Question: at which share of Zr replaced by Hf does the bulk modulus of ZrC (rock salt) reach 245.23 GPa, within 0.90 GPa? Calculations with PBEsol in VASP are used to answer it. The settings at which a run can be performed are 0, 25, 50, 75 and 100 %, and no intermediate values are available.

Starting point: 75 %, with a result of 250.75 GPa. Since the value is too high and its dependence on the setting is not yet known, a second run is made at 50 %. It gives 245.75 GPa. This is within the tolerance of the target, and the search stops after two runs.